## Finding the pressure that sets the band gap of PbSb2O6 (P-31m)

Question: at which pressure does the band gap of PbSb2O6 (P-31m) reach 2.413 eV, within 0.010 eV? We answer this with r2SCAN calculations in VASP. Runs can be done at 0, 2.5, 5 and 7.5 GPa and nowhere else. Any answer has to come from one of these settings.

At 5 GPa, the first calculation gives 2.434 eV. This is too high. One run does not show which way to go, so we try 2.5 GPa next. It gives 2.485 eV. The last step went the wrong way. The next run is on the other side, at 7.5 GPa. It gives 2.385 eV. No setting reaches the target of 2.413 eV. The results for 5 GPa and 7.5 GPa lie on either side of it. Neither is within the tolerance. The closest is 5 GPa, with 2.434 eV. A straight line between the two results reaches the target at about 6.1 GPa.